**Which biaxial strain in the (001) plane gives AlBN2 (P-4m2) the wanted maximum zone-centre phonon frequency without LO shift**

The task for AlBN2 (P-4m2) is to find the biaxial strain in the (001) plane that brings its maximum zone-centre phonon frequency without LO shift to 985 cm⁻¹, within 3 cm⁻¹, using LDA calculations in VASP 6.6.1. We can run at -3.6, -2.4, -1.2 and 0 %, with nothing in between.

A first run is made at 0 % and gives 952 cm⁻¹. Undershoot on run one, taken at the limit of the settings. Moving inward to -2.4 %, the value is 986 cm⁻¹.

Close enough to 985 cm⁻¹. Done after two runs. An exact 985 cm⁻¹ would lie at roughly -2.33 %, by interpolation between the runs.